Finding the strain along [110] under uniaxial stress at which BPO4 (I-4) reaches the wanted volume per atom

The task was to find, by calculation with PBE in the unnamed plane-wave code, the strain along [110] under uniaxial stress at which BPO4 (I-4) has a volume per atom of 10.95 Å³ within 0.01 Å³. Keep in mind that we can run it at -1.5, -1, -0.5 and 0 %, and at no other setting.

Starting at 0 %, the result was 11.00 Å³. The value so far is too high. Since stretching a crystal usually gives it more volume, the next setting belongs on the side that corrects this, so I tried -1 %, which gives 10.91 Å³. A linear estimate from the last two runs gives about -0.56 %. The next run was therefore at -0.5 %, the nearest available setting, with a result of 10.95 Å³. This result is close enough to 10.95 Å³, so no further runs are needed. The search took three runs in total.

The table below lists every run from the steps above, in the order they were done.

| strain (%) | volume per atom (Å³) |
|---|---|
| 0 | 11.00 |
| -1 | 10.91 |
| -0.5 | 10.95 |